We look for a crystal among 11 crystals that contain selenium whose refractive index is 2.343, to within 0.030. Each candidate is calculated separately with LDA, using the unnamed code.

We begin from values obtained in earlier calculations. The band gap of each candidate is shown below.

```
candidate   structure  band gap (eV)
Li3PSe2S2        Fmm2          2.211
MgSe        rock salt          1.716
Li3PSe3S           Cm          1.943
Y2Se3           P-3m1          0.945
Mg2HgSeS2          Cm          1.500
Mg6TeSe3S2       P3m1          1.414
Li3PSe4         I-42m          1.782
WSe2         P6_3/mmc          0.856
Zn4TeSe2S       I-42m          1.317
Li3PSeS3           Cm          2.436
MgZnSe2         P-4m2          1.757
```

To guide the choice, we rely on a trend seen in earlier results for crystals that contain selenium: where the band gap is larger, the refractive index is mostly lower.

1. We begin with Y2Se3. Result: 3.044.
2. Too high. The next candidate should have a larger band gap, so we take MgZnSe2, whose band gap is 1.757 eV. Result: 2.454.
3. Linear estimate from the last two points: a band gap of about 1.910 eV. The closest remaining candidate is Li3PSe3S, at 1.943 eV, and it yields 2.320.

That meets the target of 2.343, so the search stops with this crystal.